We screened 13 crystals that contain iron for a degree of spin polarisation near the Fermi level of 71.0 %, within 3.0 %, by calculating one candidate at a time with RPBE in SIESTA. Prior to these calculations, the structures were relaxed with PBE. Each candidate is listed below together with its known mean atomic mass.

```
candidate     structure  mean atomic mass (u)
Sc2MnFeO6            R3                  29.7
Fe2CoNi             R3m                  57.3
Fe2CuAuAs2        P-4m2                  87.0
Fe2Co4SiPb         R-3m                  72.8
FeNi               Cccm                  57.3
MnFeCo2Ni4         Pmm2                  57.9
FeMo3N4            P2/m                  50.0
Al4Fe2CoRh       P4/mmm                  47.7
Sc2FeNiO6            R3                  30.0
Fe3Co2Ni           Cmmm                  57.3
FeNi3CuPt3        P-4m2                 110.1
Ga2Fe3Co3Ni2       P4mm                  60.1
Fe2CoPd          P4/mmm                  69.3
```

Among crystals that contain iron, a higher mean atomic mass had mostly gone with a lower degree of spin polarisation near the Fermi level in earlier results, and this was used to select the next candidate. The first candidate was Sc2FeNiO6, with a calculated degree of spin polarisation near the Fermi level of 99.8 %. As the result was too high, Fe2CoNi followed, with a higher mean atomic mass of 57.3 u. It gave 70.6 %. The result met the target of 71.0 % within the tolerance, and this crystal was taken as the one sought.